Finding a crystal among crystals that contain tantalum that has the wanted minimum direct gap

This entry follows a search through 11 crystals that contain tantalum for a minimum direct gap of 3.2 eV, within 0.1 eV. Each candidate is calculated in turn with LDA, using Quantum ESPRESSO. For the structures, we relied on a prior relaxation with PBE.

The table below gives the known mean atomic mass of each candidate.

\begin{tabular}{lr}
\hline
candidate & mean atomic mass (u) \\
\hline
KLiTa2O6 (Pmm2) & 50.39 \\
Na4TaSbAs4 (I222) & 69.44 \\
Na3TaH6O7 (R3) & 21.64 \\
Ta2O5 (Cmmm) & 63.13 \\
Ta2O5 (I4/mmm) & 63.13 \\
Na2TaSbO6 (R-3) & 44.47 \\
Ba2ScTaO6 (Amm2) & 59.66 \\
TaNbAu2S6 (Pmc2\_1) & 86.02 \\
Ta2O5 (Pmmn) & 63.13 \\
Li2TaSbO6 (R-3) & 41.26 \\
LiTa2AgO6 (Cmmm) & 57.27 \\
\hline
\end{tabular}

Among crystals that contain tantalum, a higher mean atomic mass has mostly gone with a smaller minimum direct gap in earlier results, and the search uses that as a guide.

The first candidate is Ba2ScTaO6, with a minimum direct gap of 1.7 eV. The result is below the target, so the next candidate should have a lower mean atomic mass. Li2TaSbO6, with 41.26 u, comes out at 3.2 eV. This is the crystal the search was after, found after two runs.